The question is which of 12 crystals of three elements has a band gap of 2.752 eV, within 0.100 eV. I answer it by calculating the candidates one after another with PBE in VASP 6.6.1. For the structures I used geometries previously relaxed with r2SCAN. Here is the mean atomic mass of every candidate, known in advance.

| candidate | structure | mean atomic mass (u) |
|---|---|---|
| HfTaC2 | P-6m2 | 96 |
| Zr3NbO8 | Pmmm | 41 |
| ScAlN2 | I-42d | 25 |
| YAl2N3 | P2_1/m | 31 |
| SrTiO3 | cubic perovskite | 37 |
| Sc2Si2B | I4/mmm | 31 |
| GaAl3N4 | Pm | 26 |
| ScSbO4 | I-4 | 38 |
| TaNbC2 | P-6 | 74 |
| YScO3 | Imma | 36 |
| Hg4Te3Se | I-42m | 158 |
| Ba3In2O6 | I4/mmm | 67 |

Earlier results for crystals of three elements show that those with a higher mean atomic mass mostly have a smaller band gap, and I used this to guide my choice.

Starting with TaNbC2, I get 0.000 eV for the band gap.

The value is below the target. I therefore chose ScAlN2, with its lower mean atomic mass of 25 u, and got 2.700 eV.

With this result, I have found the crystal I was looking for, after two runs.